### Search over pressure for a target minimum direct gap in WO3 (P6/mmm)

This entry records the search for the pressure at which the minimum direct gap of WO3 (P6/mmm) reaches 1.397 eV, within 0.006 eV. Each run is a PBEsol calculation performed in Quantum ESPRESSO 7.5. Calculations are available only at the following settings: 0, 5, 10, 15 and 20 GPa.

The initial setting is 10 GPa, and the corresponding result is 1.484 eV. This is above the target. Since a single run does not show which direction to take, a second run is made at 5 GPa. It gives 1.447 eV. A straight line through the last two runs reaches the target at about -1.8 GPa. The nearest available setting is 0 GPa, which gives 1.397 eV. The deviation from the target is within the tolerance, and the search stops here.